The aim is to find, among 14 crystals of three elements, one with a minimum direct gap of 2.834 eV to within 0.100 eV. I compute the minimum direct gap for one candidate at a time using MN12-SX in VASP 6.6.1. All structures were relaxed with r2SCAN prior to the calculations reported here.

The mean atomic mass is already known for every candidate and is listed below.

| candidate | structure | mean atomic mass (u) |
|---|---|---|
| Zn2PN3 | Cmc2_1 | 34.0 |
| SrAl2C2 | P-3m1 | 33.1 |
| CdCN2 | R-3m | 38.1 |
| GaAgO2 | R-3m | 52.4 |
| CaAl2C2 | P-3m1 | 23.6 |
| TaZn2N3 | Cmc2_1 | 59.0 |
| AlGaSe2 | I4/mcm | 63.7 |
| SrBi2S6 | P-31m | 77.5 |
| SrBi2O6 | P-31m | 66.8 |
| AlAgO2 | R-3m | 41.7 |
| AlPO4 | I-4 | 20.3 |
| HfInAu | half-Heusler | 163.4 |
| ZrInAu | half-Heusler | 134.3 |
| AlPS4 | I-4 | 31.0 |

Among crystals of three elements, a higher mean atomic mass has mostly gone with a smaller minimum direct gap in earlier results, and I rely on this to choose among the candidates.

For the first candidate, HfInAu, the calculation gives 1.323 eV.

Since the value is too low, the next candidate should have a lower mean atomic mass. I take ZrInAu (134.3 u), which yields 1.099 eV.

ZrInAu does not follow the rule of thumb, indicating that factors other than the mean atomic mass also count. Since the value is too low, the next candidate should have a lower mean atomic mass. I take SrBi2S6 (77.5 u), which yields 0.815 eV.

The result for SrBi2S6 moved away from the target, against the rule of thumb, so the mean atomic mass is not all that matters. Since the value is too low, the next candidate should have a lower mean atomic mass. I take AlPS4 (31.0 u), which yields 3.948 eV.

A straight line through the last two results puts the target at a mean atomic mass of about 47.5 u. Of the remaining candidates, GaAgO2 (52.4 u) comes closest and gives 3.665 eV.

Too high. A crystal with a higher mean atomic mass comes next, namely SrBi2O6 at 66.8 u, which gives 2.908 eV.

I therefore take this crystal as the one I was looking for, since its result meets the target within the tolerance. In total I made six runs.